At which strain along [001] under uniaxial stress does the density of Ni3Cu3Sn2 (Pmm2) reach 9.06 g/cm³, within 0.01 g/cm³? Calculations with PBE in VASP answer this. Sampling is restricted to 0, +1.2, +2.4 and +3.6 %, with nothing in between.

The search begins at 0 %, with a result of 9.15 g/cm³. It is known that stretching a crystal usually lowers its density. With the current value too high, that points to +1.2 %, and the run there gives 9.13 g/cm³.

Not yet far enough. At +3.6 %, further along, the value is 9.06 g/cm³. This falls within the tolerance, so the search for 9.06 g/cm³ ends with three runs.

For reference, every run from the steps above is collected here, in order.

| strain (%) | density (g/cm³) |
|---|---|
| 0 | 9.15 |
| 1.2 | 9.13 |
| 3.6 | 9.06 |